This report covers a search among 10 crystals of four elements for an effective hole mass of 0.340 mₑ within 0.060 mₑ. Each candidate is calculated separately with r2SCAN+D3(BJ) in the unnamed plane-wave code.

The band gap of each candidate is known from earlier calculations and is listed below.

| candidate | structure | band gap (eV) |
|---|---|---|
| LuYSe2F2 | R-3m | 2.2 |
| LiIn2AgSe4 | I-4 | 1.3 |
| Mg2BiSb3O12 | Cmm2 | 1.2 |
| AlGaInAs3 | Imm2 | 1.1 |
| Mg2AlAgS4 | I-42m | 3.0 |
| GaPSe2S2 | C2 | 2.0 |
| ZrHf2TiO8 | R3m | 2.3 |
| MgSi2GeO7 | C2 | 5.1 |
| NaScZn4N4 | P2/m | 1.3 |
| Bi3SbTe2Se4 | Cm | 0.5 |

Among crystals of four elements, a larger band gap has mostly gone with a larger effective hole mass in earlier results, and the search uses this to choose the next candidate. First candidate: Mg2BiSb3O12. Calculated effective hole mass: 1.558 mₑ. The value exceeds the target. Next is Bi3SbTe2Se4, which has a smaller band gap (0.5 eV). Result: 0.317 mₑ. The search ends here with this crystal. Total: two runs.